The goal is a band gap of 1.882 eV for CsPbCl3 (cubic perovskite), within 0.010 eV. We change the biaxial strain in the (001) plane and calculate the band gap with WC, using PySCF. The structures used here come from an earlier relaxation with PBE, which is another method. Pick the setting from this list: -1.6, -0.8, 0, +0.8 and +1.6 %. Other values cannot be run.

First we calculate at 0 %. This gives 1.973 eV. This is too high. One run does not show which way to go. So we make a second run at −1.6 %. It gives 1.771 eV.

We draw a straight line through the last two results. It meets the target at about −0.72 %. We run at −0.8 %, the closest setting we have, and get 1.875 eV. We are close enough to 1.882 eV now, so we stop. In total we made three runs.